A search among crystals that contain phosphorus for a prescribed bulk modulus

We search 11 crystals that contain phosphorus for one with a bulk modulus of 64.9 GPa within 2.0 GPa, calculating bulk modulus with PBEsol in VASP for one candidate at a time. Previously calculated mean nearest-neighbour distances for all candidates are as follows.

| candidate | mean nearest-neighbour distance (Å) |
|---|---|
| Al2GaAsP2 (Cm) | 2.378 |
| Al4Sb3P (R3m) | 2.552 |
| SrCaCd4P4 (C2/m) | 2.683 |
| AuSi2P3 (Imm2) | 2.261 |
| Al6As5P (Cm) | 2.422 |
| Mg3Si2GeP3N3 (P31m) | 1.954 |
| Al2InAs2P (Cm) | 2.434 |
| YPO4 (I4_1/amd) | 1.673 |
| Ga6Sb3As2P (Pm) | 2.472 |
| Ga3In2As4P (I-4m2) | 2.487 |
| Al4As3P (Cm) | 2.417 |

For crystals that contain phosphorus, a lower bulk modulus is mostly found together with a larger mean nearest-neighbour distance, according to earlier results. Candidates are chosen accordingly.

1. The first calculation, for Al2GaAsP2, yields 81.0 GPa.
2. The next candidate, Al4Sb3P, has a larger mean nearest-neighbour distance of 2.552 Å, chosen because the last result was too high. Its result is 58.7 GPa.
3. Linear estimate: mean nearest-neighbour distance of about 2.504 Å. Among the remaining candidates, Ga3In2As4P (2.487 Å) is nearest and yields 65.4 GPa.

With this result, the crystal matching the target of 64.9 GPa is found.